# Looking through films with (010) faces for a set ionisation energy

Here are 14 films with (010) faces. We want one whose ionisation energy comes to 5.6 eV, within 0.1 eV. Candidates are calculated one after another with PBE in VASP. These calculations start from structures relaxed with PBEsol.

For each candidate, the band gap comes from earlier calculations. They are listed below.

| candidate | crystal structure | film | band gap (eV) |
|---|---|---|---|
| Ge2SnTe3(010) | Cm | 4.2 Å | 0.451 |
| CaC2(010) | C2/c | 6.1 Å | 1.739 |
| RbHfAgTe3(010) | P2_1/m | 8.3 Å | 1.178 |
| ZnSiS3(010) | Cc | 16.7 Å | 1.752 |
| Al5InP6(010) | Cm | 5.9 Å | 0.516 |
| ScAlN2(010) | C2/m | 4.5 Å | 0.387 |
| Al2GaAs3(010) | Imm2 | 12.1 Å | 0.985 |
| HfSnO4(010) | – | 10 Å, O at the surface | 1.413 |
| ZrHfS4(010) | P2_1/m | 5.6 Å | 0.746 |
| YNbO4(010) | C2/c | 5.5 Å | 4.018 |
| Ge3Sn3Te3SeS2(010) | Cm | 18.6 Å | 0.525 |
| Si3Sn(010) | Fmm2 | 9.6 Å, H-capped | 0.753 |
| Si4GeSn(010) | Imm2 | 8.0 Å, H-capped | 0.866 |
| TaAlO4(010) | Pbcn | 16.9 Å | 3.316 |

Among films with (010) faces, a larger band gap usually goes with a higher ionisation energy. The search uses this as a guide.

1. The first calculation is for Ge2SnTe3(010). It yields 4.3 eV.
2. That is too low, so the next candidate should have a larger band gap. The choice is ZnSiS3(010), whose band gap is 1.752 eV. It gives 6.0 eV.
3. Following a straight line through the last two points leads to a band gap of about 1.446 eV. Among the remaining crystals, HfSnO4(010) is closest, at 1.413 eV. It yields 6.9 eV.
4. The result for HfSnO4(010) moved away from the target, against the rule of thumb. So the band gap is not all that counts. The search goes on. With the value above the target, a candidate with a smaller band gap is needed, and Al5InP6(010) (0.516 eV) gives 5.6 eV.

The result falls within the tolerance. This is the crystal the search set out to find.